For AlGa3As2P2 (Cm), the pressure is varied until the density lies within 0.008 g/cm³ of 4.396 g/cm³. The density at each setting is calculated with PBEsol in VASP 6.6.1. Runs are available only at 0, 1, 2 and 3 GPa.

The first run, at 0 GPa, gives 4.339 g/cm³. The result so far is too low. Since pressure raises the density, the next run uses 2 GPa, which gives 4.446 g/cm³.

The last two results, joined by a straight line, point to about 1.1 GPa. We run the nearest available setting, 1 GPa, and obtain 4.393 g/cm³. This meets the target of 4.396 g/cm³ within the allowed deviation. No further runs are needed.

All runs are collected in the following table, in the order of calculation.

| pressure (GPa) | density (g/cm³) |
|---|---|
| 0 | 4.339 |
| 2 | 4.446 |
| 1 | 4.393 |